A computational search of crystals that contain europium for a specified net spin moment per atom outside the frozen 4f shells

Which of 10 crystals that contain europium has a net spin moment per atom outside the frozen 4f shells of 1.418 μB, within 0.050 μB? We calculate the net spin moment per atom outside the frozen 4f shells one candidate at a time with PBE+U in VASP 6.6.1. Earlier calculations give the volume per atom of each candidate:

<table>
<tr><th>candidate</th><th>structure</th><th>volume per atom (Å³)</th></tr>
<tr><td>Nd2Eu3Sb3</td><td>P6_3/mcm</td><td>33.2</td></tr>
<tr><td>Eu2TmReC7</td><td>Cmcm</td><td>12.5</td></tr>
<tr><td>Eu2DyFe6Sn5</td><td>Immm</td><td>20.4</td></tr>
<tr><td>Eu4DyCd24</td><td>I-43m</td><td>25.1</td></tr>
<tr><td>SmEuZn2Co5</td><td>R-3m</td><td>15.7</td></tr>
<tr><td>Nd2EuSe4</td><td>I-42d</td><td>26.3</td></tr>
<tr><td>NdEu2Mn6Si6</td><td>I4/mmm</td><td>16.9</td></tr>
<tr><td>Nd2EuFeGe2</td><td>Pnma</td><td>25.9</td></tr>
<tr><td>EuTmHg2Sn</td><td>P4_2/mnm</td><td>27.7</td></tr>
<tr><td>EuEr4Rh6Sn18</td><td>F-43m</td><td>23.7</td></tr>
</table>

The choice of the next candidate follows a trend seen in earlier results for crystals that contain europium: a larger volume per atom mostly accompanies a larger net spin moment per atom outside the frozen 4f shells.

1. First, EuEr4Rh6Sn18 is calculated, yielding 0.244 μB.
2. The value is too low. Next comes Nd2Eu3Sb3, with a larger volume per atom of 33.2 Å³, giving 2.927 μB.
3. The last two results, joined by a straight line, point to a volume per atom of roughly 27.9 Å³. EuTmHg2Sn, with 27.7 Å³, is nearest among those left and returns 1.413 μB.

After three runs, this crystal is identified as the one sought.